This memo tracks a search over 11 crystals of space group R3m. Target band gap: 1.16 eV, within 0.05 eV. Runs use WC in Quantum ESPRESSO 7.5, one crystal at a time. All geometries come from a prior relaxation with r2SCAN.

The mean atomic mass of each candidate is already known:

```json
[
  {"candidate": "AlGa3TlSb5", "mean atomic mass (u)": 104.9},
  {"candidate": "AlGa3TlN5", "mean atomic mass (u)": 51.1},
  {"candidate": "SnPb4TeS4", "mean atomic mass (u)": 120.3},
  {"candidate": "Al3GaAs3P", "mean atomic mass (u)": 50.8},
  {"candidate": "AlGa3TlAs5", "mean atomic mass (u)": 81.5},
  {"candidate": "AlGaIn2As4", "mean atomic mass (u)": 78.3},
  {"candidate": "YSc2In2N5", "mean atomic mass (u)": 47.8},
  {"candidate": "HfTa2WC4", "mean atomic mass (u)": 96.5},
  {"candidate": "RbSe3Cl", "mean atomic mass (u)": 71.6},
  {"candidate": "VCu3SeS3", "mean atomic mass (u)": 52.1},
  {"candidate": "AlGa3TlP5", "mean atomic mass (u)": 59.5}
]
```

Earlier results on crystals of space group R3m are used here. In that group, the band gap is mostly smaller where the mean atomic mass is higher.

First candidate: SnPb4TeS4. Its band gap is 0.22 eV. The result is below target. We move to a lower mean atomic mass and pick RbSe3Cl (71.6 u). Result: 0.89 eV. By a straight line through the last two results, the target lies near 52.0 u in mean atomic mass. VCu3SeS3 is closest at 52.1 u. It gives 0.95 eV. Too low, so we look for a lower mean atomic mass. YSc2In2N5 has 47.8 u. It gives 1.14 eV. This is the crystal that was looked for. The search ends after four runs.